Which pressure gives BaZrSeO2 (P4/mmm) the band gap we want?

For BaZrSeO2 (P4/mmm), which pressure gives a band gap of 1.997 eV, within 0.008 eV? I find out by running r2SCAN calculations in the unnamed plane-wave code. Runs are available at 0, 2.5, 5 and 10 GPa and at no other setting.

I begin with 0 GPa, which yields 2.146 eV. My first run already used a setting at one end of the range, and its value came out too high. That leaves only settings on one side, so I try 2.5 GPa next. It gives 2.116 eV. A straight line through the last two runs reaches the target at about 12.4 GPa. The nearest setting available is 10 GPa, and it gives 1.995 eV. Close enough: the search finishes here, after three runs in total.